Target: a density of 17.495 g/cm³ for Ta (bcc), with a tolerance of 0.050 g/cm³. We vary the pressure and calculate each case with PBE in CP2K. The available runs are at 0, 4, 8 and 12 GPa only.

At 8 GPa the result is 17.186 g/cm³. The value so far is too low. Since pressure raises the density, the next setting to try is 12 GPa, and it gives 17.490 g/cm³. This is close enough to 17.495 g/cm³, within the tolerance. The search ends after two runs.